The question here is at which biaxial strain in the (0001) plane the strain normal to the plane of Sn3Se5S (P3m1) reaches 1.269 %, to within 0.200 %. We answer it with SevenNet-0+D3(BJ) calculations in SevenNet. Keep in mind that the search is limited to the settings -2, -1, +1 and +2 %, because runs can only be carried out at these.

At −2 %, the starting point, the calculation yields 2.336 %. The result so far is too high. Since a crystal that is stretched in a plane usually gets thinner across it, the next setting should lie on the side that corrects this, so we ran −1 %, which gave 1.155 %. The value is within the tolerance, which completes the search after two runs.